Finding the biaxial strain in the (0001) plane at which ZnCdSe2 (P3m1) reaches a target band gap

The goal is a band gap of 0.638 eV for ZnCdSe2 (P3m1), within 0.007 eV, by adjusting the biaxial strain in the (0001) plane. The runs below were done with PBEsol in GPAW. Only the following settings can be run: -3.6, -2.4, -1.2 and 0 %.

At 0 % the result is 0.662 eV.

The first run used a setting at one end of the range, and its value came out too high. That leaves only the settings on one side, so the next run uses −2.4 %. It gives 0.589 eV.

A straight line through the last two runs reaches the target at about −0.8 %. The nearest available setting is −1.2 %, which gives 0.634 eV.

That is within the tolerance, so −1.2 % is the answer, with a value of 0.634 eV. The search took three runs.

To keep track, this table collects each run mentioned above in chronological order.

\begin{tabular}{lr}
\hline
strain (\%) & band gap (eV) \\
\hline
0 & 0.662 \\
-2.4 & 0.589 \\
-1.2 & 0.634 \\
\hline
\end{tabular}